## Adjusting share of Te replaced by S to bring MgTe (wurtzite) to a target volume per atom

I want the share of Te replaced by S at which MgTe (wurtzite) has a volume per atom of 32.664 Å³, to within 0.600 Å³. The runs are HSE06 calculations in the unnamed code. The settings available to me are 0, 25, 50, 75 and 100 %, and no others.

The first setting I try is 100 %. Result: 22.688 Å³. My first run was at one end of the range of settings, and its value came out too low. That leaves only settings on one side, so I ran 50 % next. It gives 27.705 Å³. A straight line through the last two runs reaches the target at about 1 %. The nearest available setting is 0 %, which gives 33.769 Å³. The target is bracketed by 0 % and 50 %. Next run at 25 %: 30.616 Å³. Between 0 % and 25 % there is no further setting to try. Their results bracket 32.664 Å³, but neither falls within the tolerance. I note 0 % as the closest, with 33.769 Å³, and a linear estimate of about 9 % for where 32.664 Å³ would be reached.

The table below gives every run in the order it was made.

| share replaced (%) | volume per atom (Å³) |
|---|---|
| 100 | 22.688 |
| 50 | 27.705 |
| 0 | 33.769 |
| 25 | 30.616 |